Picking one of the films that contain magnesium by its ionisation energy

Task: among 13 films that contain magnesium, locate one whose ionisation energy lies within 0.1 eV of 6.6 eV. Each candidate gets its own HSE06@PBE calculation in GPAW 26.7.0. Before these calculations, another method, PBEsol, relaxes the crystal structures.

For each candidate, the band gap is already known from earlier calculations. The table collects these values.

```
candidate	crystal structure	film	band gap (eV)
Na2MgCl4(100)	Pbam	6.9 Å	5.308
Mg5Zn5Te4Se6(11-20)	–	10 Å, Te at the surface	3.146
CaMgS2(11-20)	R-3m	5.7 Å	2.505
Mg3H2Cl2F2(100)	–	7 Å, F at the surface	5.951
Mg2HgTe2Se(100)	Imm2	4.5 Å	2.610
Mg3HgTe3S(11-20)	P3m1	4.5 Å	3.151
MgSiO3(001)	C2/c	4.9 Å	5.097
Mg3ZnO4(110)	–	12 Å, Zn at the surface	2.942
Mg2SeS(11-20)	R-3m	5.6 Å	1.351
Mg3Zn2O5(010)	Immm	6.4 Å	4.116
CaMgO4(001)	P2_1/c	7.7 Å	4.856
Mg2ZnO3(10-10)	P-3m1	5.2 Å	2.858
MgZnGe3O8(100)	–	10 Å, Zn at the surface	5.013
```

Earlier results for films that contain magnesium show that those with a larger band gap mostly have a higher ionisation energy. This guides the choice of candidates. First candidate: MgSiO3(001). Its ionisation energy comes out at 7.1 eV. Too high. We pick Mg3Zn2O5(010) with a smaller band gap of 4.116 eV and obtain 6.5 eV. This crystal fits 6.6 eV, so the search closes after two runs.